For Ta2O5 (Pmmn), I want the share of O replaced by As that puts the distance to the site's neighbours at 2.3930 Å, within 0.0030 Å. The runs use PBEsol in the unnamed code. I could only run the calculations at 0, 2.5, 5 and 10 %.

I start at 0 %, which gives 1.9003 Å. The first run uses the setting at one end of the range and gives a value that is too low. Only settings on one side remain, so 5 % comes next. It gives 2.4013 Å. The target lies between the results at 0 % and 5 %, so I try 2.5 %, which lies between them. It gives 2.3938 Å. It meets the target of 2.3930 Å within the tolerance, so I made no further runs.